The aim is the share of Cu replaced by Ag at which MgCu2 (cubic Laves) has a density of 6.2 g/cm³, to within 0.1 g/cm³. Calculations use LDA in VASP 6.6.1. Only the settings 0, 25, 50, 75 and 100 % are available for calculation, and no values in between can be run.

First, 75 %: the run gives 7.2 g/cm³. That is too high, and one run does not show which way to go, so a second run follows at 100 %. It gives 7.3 g/cm³. The step took the result further from the target, so the search turns to 50 %. It gives 6.9 g/cm³. The last step went the right way but not far enough, so 25 % comes next. It gives 6.6 g/cm³. The result moved the right way, though not far enough. At 0 %, the next run gives 6.2 g/cm³. That result is within the tolerance, and the search stops after five runs.